Target band gap in crystals of four elements: candidate search

10 crystals of four elements are candidates. Goal: band gap 5.1 eV within 0.1 eV. The band gap of each is computed in turn with HSE06@PBE in GPAW. All crystal structures come from a prior relaxation with PBEsol. Known mean atomic mass for all candidates:

```
candidate,structure,mean atomic mass (u)
Si2SnPbO8,Pm,42.51
Cs2HgS2O6,R-3m,56.96
ZrSi2SnO8,Immm,32.84
AlGaInN3,P2_1,42.26
MgZn4CdO6,P3m1,41.19
Cs2NaBiF6,P4/mmm,61.18
ZnCdC2O6,R32,29.78
CaHgAsI,Pmm2,110.62
BePb4SeS4,Cm,104.50
CsNaGeBr6,F-43m,78.66
```

The choice relies on earlier results for crystals of four elements: where the mean atomic mass is higher, the band gap is mostly smaller. AlGaInN3 is calculated first: 2.9 eV. That is too low. Next comes a crystal with a lower mean atomic mass: ZnCdC2O6, at 29.78 u. It gives 5.2 eV. This crystal satisfies the search for 5.1 eV. Total: two runs.